Here we want to know what share of Zn replaced by Mg brings the density of ZnSiN2 (Pna2_1) to 2.94 g/cm³, within a tolerance of 0.08 g/cm³. Each step is a calculation with BLYP using SIESTA. In this tutorial, the only settings we can run are 0, 25, 50, 75 and 100 %.

As a first run, we take 0 %. This gives 4.62 g/cm³.
With the first run at the end of the range and its value too high, the settings on one side are all that is left. The run with 25 % gives 4.20 g/cm³.
We are moving the right way but have not arrived. A run further on, at 75 %, gives 3.38 g/cm³.
Right direction, not far enough. So the next setting is 100 %, and the result is 2.98 g/cm³.
This result is close enough to the target of 2.94 g/cm³, and the search stops here after four runs.